## Search for a prescribed maximum zone-centre phonon frequency without LO shift among crystals that contain niobium

Among 11 crystals that contain niobium, we seek one with a maximum zone-centre phonon frequency without LO shift of 608.0 cm⁻¹ ± 20.0 cm⁻¹, computing candidates in turn with PET-MAD-S 1.6 using UPET. Previously calculated mean nearest-neighbour distances of the candidates are given below.

| candidate | mean nearest-neighbour distance (Å) |
|---|---|
| NbMo3N4 (P-6m2) | 2.175 |
| Nb8Au (I4/mmm) | 2.853 |
| Nb2CuAg (P4mm) | 2.744 |
| Ta2Nb2CN3 (P3m1) | 2.222 |
| NbWMo2 (Heusler) | 2.765 |
| Nb7V (I4/mmm) | 2.830 |
| Ta2Nb3C2N3 (Amm2) | 2.233 |
| Ti3Nb2Al11 (P4mm) | 2.761 |
| Hf3NbC2N2 (Cm) | 2.248 |
| Hf2Nb3N5 (R-3m) | 2.206 |
| NbV2CN2 (Immm) | 2.083 |

Earlier results for crystals that contain niobium show that a larger mean nearest-neighbour distance mostly goes with a lower maximum zone-centre phonon frequency without LO shift, which guides the choice. First, Hf2Nb3N5 is calculated: 555.4 cm⁻¹. The result falls short of the target. Next is NbV2CN2, with a smaller mean nearest-neighbour distance of 2.083 Å, which yields 672.7 cm⁻¹. From a straight line through the last two points, the target lies at a mean nearest-neighbour distance near 2.151 Å. We calculate NbMo3N4 (2.175 Å) and obtain 620.8 cm⁻¹. This crystal fulfils the requirement, and the search is complete after three runs.